Search among lead vacancies for a set defect formation energy

Among 12 lead vacancies, one with a defect formation energy of 5.21 eV (tolerance 0.10 eV) is sought. The defect formation energy is calculated candidate by candidate using PBEsol in the unnamed plane-wave code.

Previously calculated values of the outward shift of the neighbours are as follows for each candidate.

| candidate | crystal structure | defect | mean outward shift of neighbours (Å) |
|---|---|---|---|
| SiPbTeC | – | Pb vacancy, sheet, cell of 35 atoms | 0.3 |
| SnPb6Se6S | R3m | Pb vacancy (site 3 of 6), cell of 41 atoms | 0.0 |
| MoPbO4 | I4_1/a | Pb vacancy, cell of 23 atoms | 0.2 |
| Sn3PbO4 | – | Pb vacancy, sheet, cell of 31 atoms | 0.1 |
| GePb4C3 | P-4m2 | Pb vacancy (next to 4 C), cell of 31 atoms | 0.1 |
| Ge3SnPb2 | I-4m2 | Pb vacancy, cell of 29 atoms | -0.8 |
| PbTiO3 | P4mm | Pb vacancy, +2% biaxial strain in the (001) plane, cell of 39 atoms | 0.1 |
| PbCl2 | Pnma | Pb vacancy, cell of 23 atoms | -0.1 |
| GePbC2 | P3m1 | Pb vacancy (site 1 of 2), cell of 31 atoms | 0.0 |
| ZrTiPb2O6 | Pmm2 | Pb vacancy, cell of 29 atoms | 0.2 |
| Ca3La3Pb2 | R-3m | Pb vacancy (site 2 of 2), cell of 31 atoms | 0.1 |
| ScNbPb2O6 | Amm2 | Pb vacancy, cell of 29 atoms | 0.2 |

In earlier results for lead vacancies, those with a larger outward shift of the neighbours have mostly had a higher defect formation energy. This trend, which holds for lead vacancies, is used to guide the choice.

First, the Pb vacancy in PbTiO3 is calculated: 4.52 eV. Too low, so the Pb vacancy in MoPbO4 is chosen next for its larger outward shift of the neighbours of 0.2 Å. Its result is 5.19 eV. This is the crystal that matches 5.21 eV, so the search finishes here.